## Searching among crystals that contain gallium for a given density of states near the Fermi level

The target is a density of states near the Fermi level of 0.382 states/eV per atom, within 0.010 states/eV per atom, among 9 crystals that contain gallium. Each candidate is calculated separately with PBE+D3 in GPAW 26.7.0. Before these calculations, all structures had been relaxed with PBEsol. For all candidates the mean atomic mass is known beforehand:

| candidate | structure | mean atomic mass (u) |
|---|---|---|
| LaGaAs | I-4m2 | 94.52 |
| AlGaCu6 | Pmm2 | 59.75 |
| GaInSbN | P3m1 | 80.08 |
| Ga4Sn3Pb | I-42m | 105.28 |
| GaInSbAs | P3m1 | 95.31 |
| GaPb | C2/m | 138.46 |
| GaAgTeSe | P3m1 | 96.04 |
| GaBSb2 | P3m1 | 81.01 |
| GaIn2Sb2N | I-4m2 | 92.81 |

For crystals that contain gallium, earlier results link a higher mean atomic mass to a higher density of states near the Fermi level in most cases, which guides the choice of candidate.

For GaIn2Sb2N, the first candidate, the density of states near the Fermi level is 0.338 states/eV per atom. Too low. Moving to a higher mean atomic mass, the next candidate is GaAgTeSe (96.04 u), which yields 0.362 states/eV per atom. The value is too low, so Ga4Sn3Pb is tried next for its higher mean atomic mass of 105.28 u. It gives 0.491 states/eV per atom. After three runs, the search ends without a match. The mean atomic mass sought lies between 96.04 u and 105.28 u, and none of the remaining candidates has a value there. The nearest was GaAgTeSe's, at 0.362 states/eV per atom.